The bulk modulus of C (diamond) should reach 137.7 GPa within 10.0 GPa. The share of C replaced by Ge is varied to find the point. Method: MACE-MPA-0, program: MACE. Calculations can be done for 0, 25, 62.5, 75 and 100 % and for no other settings.

First setting 25 %. The value comes out as 207.1 GPa.

Above target. With one point the trend is unknown, so 0 % is tried next. Result: 358.8 GPa.

That step went the wrong way. Turning back to 62.5 % gives 177.7 GPa.

Drawing a straight line through the two latest runs points to about 76 %. So the next run is at 75 %, which gives 131.9 GPa.

This is close enough. The search is complete after four runs.